**Selecting the pressure for a given lattice parameter a in Ti4CoIr7 (C2/m)**

The aim is to determine the pressure at which the lattice parameter a of Ti4CoIr7 (C2/m) reaches 8.61 Å to within 0.01 Å. The question is addressed through calculations with MACE-MPA-0 in MACE. Runs were possible at 0, 2.5, 5 and 10 GPa only, and the discussion below is confined to these settings.

As a starting point, the calculation at 0 GPa gives 8.67 Å.

At 5 GPa, the calculation gives 8.61 Å. This setting was selected because the preceding value was too high and because pressure usually shortens the lattice parameters. As this value is within the tolerance of the target, the search is concluded, having required two runs in total.